Among 14 crystals that contain fluorine, one with a minimum direct gap of 3.92 eV, within 0.20 eV, is to be found. Candidates are calculated one by one with r2SCAN in GPAW.

We already know the mean atomic mass of all candidates:

```
candidate,mean atomic mass (u)
Cs2SiF6 (Fm-3m),45.32
NaSbF4 (R-3m),36.79
ScZn2Se3F (P-6m2),61.66
Pb3IF5 (Cmc2_1),93.72
Cs2GeF6 (Fm-3m),50.27
In2SnF6 (Fm-3m),51.37
BaMgI2F2 (Cm),75.57
Ti4Pb2O9F2 (C2/m),46.34
KZnF3 (cubic perovskite),32.29
PbHF (half-Heusler),75.74
CaHF (half-Heusler),20.03
ScF3 (P-3m1),25.49
NaSbF6 (Fm-3m),32.34
LiF (rock salt),12.97
```

Among crystals that contain fluorine, a higher mean atomic mass mostly goes with a smaller minimum direct gap, according to earlier results. This helps us choose the next candidate. For the first candidate, CaHF, we obtain a minimum direct gap of 5.57 eV. Since the value is too high, we look for a higher mean atomic mass. NaSbF6, at 32.34 u, gives 6.46 eV. Here the guide fails, since NaSbF6 moved away from the target. The mean atomic mass is only part of the story, so we keep searching. We are above the target, so we move to ScZn2Se3F, with a higher mean atomic mass of 61.66 u. Its result is 1.60 eV. The linear estimate from the last two results is a mean atomic mass of about 47.66 u. We take Ti4Pb2O9F2, whose mean atomic mass of 46.34 u is nearest, and obtain 3.02 eV. Drawing a straight line through the last two points, we expect the target near a mean atomic mass of 36.63 u. The closest remaining candidate is NaSbF4, at 36.79 u, which yields 4.06 eV. This is the crystal we were looking for, so the search ends after five runs.